Calculations with LAK in VASP are used to determine the share of Si replaced by Ga at which Si7Sn (Cm) has a maximum gap near the Fermi level of 0.77 eV, within 0.01 eV. Structural relaxation preceded the calculations and was carried out with PBEsol. Because the runs were restricted to 0, 3.57, 7.14 and 14.29 %, intermediate settings are not considered here.

Starting at 7.14 %, the calculation returns 0.66 eV.

Too low a value after one run leaves the direction open, so 0 % is tried next and gives 0.79 eV.

The runs at 0 % and 7.14 % fall on either side of the target. A run at 3.57 %, between them, gives 0.77 eV.

That value is acceptable, and the search is complete.